**Screening crystals that contain tin by maximum zone-centre phonon frequency without LO shift**

This search goes through 16 crystals that contain tin one at a time, calculating the maximum zone-centre phonon frequency without LO shift with PBEsol in Quantum ESPRESSO 7.5, until one reaches 672 cm⁻¹ within 20 cm⁻¹. From earlier calculations, the candidates have the following mean nearest-neighbour distances:

| candidate | mean nearest-neighbour distance (Å) |
|---|---|
| Ba2TiSnO6 (Amm2) | 2.1214 |
| PtSn (NiAs type) | 2.7291 |
| Ba2SnO4 (I4/mmm) | 2.2269 |
| GeSnS2 (Cm) | 2.6216 |
| Si2GeSn (Pmm2) | 2.4456 |
| SnSb (rock salt) | 3.0423 |
| MnRh2Sn (Heusler) | 2.6870 |
| Cs2SnF6 (Fm-3m) | 2.2642 |
| MgAgPdSn (F-43m) | 2.8293 |
| Hf3SnO8 (P-4m2) | 2.0514 |
| Cd3SnS4 (P4/mmm) | 2.6827 |
| SnO2 (fluorite) | 2.2019 |
| HfSnO3 (cubic perovskite) | 2.2224 |
| Cd3SnTe4 (P4/mmm) | 2.9886 |
| ZrGe2SnO6 (R3m) | 2.0006 |
| Ba2TiSnO6 (Fm-3m) | 2.1624 |

Earlier results for crystals that contain tin suggest that the maximum zone-centre phonon frequency without LO shift is mostly lower where the mean nearest-neighbour distance is larger, and the search uses this as a guide.

1. The first candidate is GeSnS2, with a maximum zone-centre phonon frequency without LO shift of 236 cm⁻¹.
2. Since the value falls short, we chose Hf3SnO8, with a smaller mean nearest-neighbour distance of 2.0514 Å, and obtained 675 cm⁻¹.

This crystal matches the target of 672 cm⁻¹, and the search stops.